SIESTA 5.4.2 calculations with LDA guide the search. The target is a band gap of 0.721 eV for WSe2 (P6_3/mmc), within 0.005 eV. We vary the pressure. Our data set gives results at 0, 0.5, 1, 1.5 and 2 GPa only.

At 0 GPa the calculation gives 0.776 eV. The first run used a setting at one end of the range and gave a value that is too high. Only settings on one side remain. The next run therefore uses 1 GPa, which gives 0.720 eV. At 1 GPa we get 0.720 eV. That meets the target, after two runs in total.